## On the share of In replaced by Au at which In5Ni6Cu (Pmm2) attains a set density

Sought: the share of In replaced by Au at which the density of In5Ni6Cu (Pmm2) reaches 8.11 g/cm³, within 0.20 g/cm³. This is answered by calculations with PET-OMat-S in UPET 0.3.1. Only the settings 0, 40, 60, 80 and 100 % can be used for runs.

A first run at 40 % gives 9.73 g/cm³. This lies above the target. For a second point, the run at 80 % gives 11.48 g/cm³. A straight line through the two latest results meets the target at about 3 %. The setting 0 % is taken as nearest and gives 8.15 g/cm³. The target is reached within the tolerance, and the search is stopped.